## Worked example: the pressure at which K2Te (antifluorite) reaches a given mean nearest-neighbour distance

At what pressure does the mean nearest-neighbour distance of K2Te (antifluorite) reach 3.47 Å, to within 0.01 Å? We answer this with calculations using r2SCAN in VASP 6.6.1. We are restricted to the settings 0, 1, 2, 3 and 4 GPa, since runs are possible at these and at no others.

At 0 GPa the calculation gives 3.54 Å. It is known that pressure usually brings the atoms closer together. With the present result too high, that points us towards 2 GPa, and the calculation there gives 3.42 Å. A straight line through the last two runs reaches the target at about 1.2 GPa. The nearest available setting is 1 GPa, which gives 3.47 Å. That result is close enough to the target of 3.47 Å, and the search ends after three runs.